I searched 15 crystals that contain copper for a longitudinal speed of sound of 5.575 km/s, with a tolerance of 0.100 km/s, calculating one candidate at a time with SevenNet-l3i5 in SevenNet. These are the candidates and their mean atomic mass, which I already had.

```
candidate	mean atomic mass (u)
Cu3Si2GeP6 (C2)	42.1
Al5CuRu (P-6m2)	42.8
Cu4AgAu3Sn4 (Amm2)	119.0
CoNiCuIr (P3m1)	93.3
AlCu2Rh (P4/mmm)	64.2
Co3Ni3Cu2 (P4mm)	60.0
Cu2HgSnSe4 (I-4)	95.3
Cd2Cu2SeS3 (Cm)	65.9
Al5CuPt (Cm)	56.2
LiBeCuIr (F-43m)	67.9
CuAgHgI4 (P222)	125.7
CuIrW2 (Pmm2)	155.9
AlIn2Cu3O6 (P-3m1)	45.3
MgZn2CuO4 (P3m1)	35.3
AlCuTe2 (R-3m)	86.4
```

I chose the next candidate using a trend from earlier results: for crystals that contain copper, a higher mean atomic mass mostly means a lower longitudinal speed of sound. The first run, on AlCuTe2, gives 3.723 km/s. The value is too low, so MgZn2CuO4 is tried next for its lower mean atomic mass of 35.3 u. It gives 5.604 km/s. That matches 5.575 km/s, so this is the crystal I was after, found in two runs.